This part of the report searches for the biaxial strain in the (100) plane that gives V2W2Te3S5 (Cm) a volume per atom of 20.91 Å³, within 0.07 Å³, based on calculations with r2SCAN+D3(BJ) in the unnamed code. Only the settings -2.4, -1.2, 0, +1.2 and +2.4 % were available for the runs.

A first run was made at 0 % and gave 20.26 Å³.

It is known that stretching a crystal usually gives it more volume. As the current value was too low, this pointed towards +1.2 %, and that run returned 20.59 Å³.

A straight line through the last two runs reaches the target at about +2.4 %, so the next run was made at the nearest available setting, +2.4 %, which gives 20.95 Å³.

This is close enough to the target of 20.91 Å³, so the search ended after three runs.